Here we search 8 crystals that contain germanium for a formation energy of −0.2193 eV/atom. The tolerance is 0.0400 eV/atom. We calculate one candidate after the other with MACE-MPA-0 in MACE.

First, the volume per atom of every candidate. Earlier calculations give these values:

```
candidate     structure  volume per atom (Å³)
ZrCoSi2Ge2          R3m                 16.49
NiPtRu2Si3Ge         Pm                 14.12
PtGe2              Cmce                 17.92
Si3Ge3Sn2            Pm                 25.04
Ti2InGe        P6_3/mmc                 19.18
Mg2SiGeN4          P2_1                 11.52
Ba3GeO5          I4/mcm                 18.24
SiGe11             P3m1                 23.09
```

Among crystals that contain germanium, a larger volume per atom mostly goes with a higher formation energy, according to earlier results. That helps us pick the next candidate.

First candidate: PtGe2. Its formation energy is −0.2997 eV/atom.

We are below the target. So we look for a larger volume per atom. Ba3GeO5, at 18.24 Å³, gives −2.6096 eV/atom.

This is further from the target than before, even though Ba3GeO5 was chosen by the rule of thumb. Clearly the volume per atom is not the only thing that matters. We keep going. We are below the target. So we look for a larger volume per atom. SiGe11, at 23.09 Å³, gives 0.0053 eV/atom.

Too high. The next candidate should have a smaller volume per atom. We choose Ti2InGe, whose volume per atom is 19.18 Å³, and get −0.2014 eV/atom.

The search is over after four runs: this crystal is the one we were looking for.